# Looking among crystals that contain arsenic for one with a given effective electron mass

Which of these 9 crystals that contain arsenic has an effective electron mass of 0.444 mₑ, give or take 0.020 mₑ? One candidate at a time, PBE calculations in ABINIT 10.8.3 answer that. Here is the minimum direct gap for each candidate, taken from earlier calculations:

\begin{tabular}{lr}
\hline
candidate & minimum direct gap (eV) \\
\hline
Al4AsP3 (P-43m) & 1.31 \\
Ga5As4P (I-4) & 0.42 \\
Mg2AsF (R3m) & 0.99 \\
AlGa7As5P3 (Cm) & 0.74 \\
Ba2Li2AsP (Pmm2) & 0.68 \\
Al5As3P2 (R3m) & 2.03 \\
ZrCoAs (half-Heusler) & 1.94 \\
Al5As2P3 (R3m) & 2.23 \\
AlGa3As2P2 (R3m) & 0.95 \\
\hline
\end{tabular}

Earlier results for crystals that contain arsenic show that those with a larger minimum direct gap mostly have a larger effective electron mass, which helps guide the choice. I began with ZrCoAs and got an effective electron mass of 2.370 mₑ. Since the result is above the target, I picked Ga5As4P, with a smaller minimum direct gap of 0.42 eV, and got 0.027 mₑ. From a linear estimate, the target should be near a minimum direct gap of 0.69 eV. Among the remaining crystals, Ba2Li2AsP (0.68 eV) is closest and gives 0.161 mₑ. Drawing a straight line through the last two points, the target sits near a minimum direct gap of 1.23 eV. The closest remaining candidate is Al4AsP3 at 1.31 eV, which gives 0.304 mₑ. So the search ends without a match. Going by the results so far and the rule that guided the search, the crystal we want should have a minimum direct gap between 1.31 eV and 1.94 eV, but none of the untried candidates lies in that window. The closest I got was Al4AsP3, at 0.304 mₑ.